The ionisation energy of C (diamond) depends on the thickness of a hydrogen-capped film with (110) faces. The setting at which it reaches 4.5 eV, within 0.1 eV, is located here by calculations with HSE06@PBE in GPAW. These calculations start from structures that had been relaxed with PBEsol. It should be understood that results can be obtained solely at 3.8, 5, 6.3 and 7.5 Å.

A first calculation at 5 Å yields 4.1 eV.

This is too low. Since a single run does not show in which direction to proceed, a second run is made at 7.5 Å. It gives 3.8 eV.

Moving in the opposite direction, the next run is made at 3.8 Å. It gives 4.5 eV.

The result is thus close enough to the target, and the search is complete after three runs.